**Effect of strain along [0001] under uniaxial stress on the transverse strain of Co2NiCu2 (P3m1)**

At which strain along [0001] under uniaxial stress does the transverse strain of Co2NiCu2 (P3m1) equal 0.154 %, within 0.030 %? The question is answered by EAM calculations in LAMMPS. The setting can take only the values -1.5, -0.75, +0.75 and +1.5 %, and no others are available for calculation.

The search begins at +0.75 %, where the result is −0.163 %. At this stage the result was too low. It is known that a crystal that is stretched in one direction usually shrinks across it. Accordingly, the search moved to −1.5 %, where the calculated value was 0.351 %. A straight line through the last two runs reaches the target at about −0.64 %. The nearest available setting, −0.75 %, gives 0.170 %. This satisfies the tolerance. In total the search comprised three runs.